### Finding a crystal with a chosen elastic constant C12 among crystals of space group F-43m

Using r2SCAN in the unnamed plane-wave code, we calculate the elastic constant C12 of 13 crystals of space group F-43m, one at a time, until we find one at 169.74 GPa within 5.00 GPa. Earlier calculations give us a starting point: the formation energy of each candidate, shown in the table below.

```
candidate   formation energy (eV/atom)
TiNiWMo                          −0.03
NbMnAlCo                         −0.27
NbNiWMo                           0.13
AlCuWMo                           0.16
AlAgPtRu                         −0.17
Mg4TiSiO8                        −3.08
CsLiCrO4                         −2.17
Mg4HfSiO8                        −3.11
TaVRuW                           −0.17
AlNiCu2                          −0.27
TiMnIrGe                         −0.52
TaWMo2                           −0.10
LiInCo4Se8                       −0.50
```

Earlier results for crystals of space group F-43m show that those with a higher formation energy mostly have a higher elastic constant C12 as well. We use this to guide the choice among the candidates.

1. Starting with CsLiCrO4, we find an elastic constant C12 of 33.27 GPa.
2. The result is below the target. We therefore move to a higher formation energy and try AlCuWMo (0.16 eV/atom), which gives 194.62 GPa.
3. The result is above the target. We therefore move to a lower formation energy and try LiInCo4Se8 (−0.50 eV/atom), which gives 61.77 GPa.
4. A straight line through the last two results puts the target at a formation energy of about 0.04 eV/atom. Of the candidates left, TiNiWMo comes nearest (−0.03 eV/atom), and it gives 188.30 GPa.
5. From a straight line through the previous two results, the target should sit at a formation energy near −0.10 eV/atom. The best match left is TaWMo2, whose formation energy is −0.10 eV/atom, and it gives 167.23 GPa.

So this crystal is the one we were searching for, and we can stop here.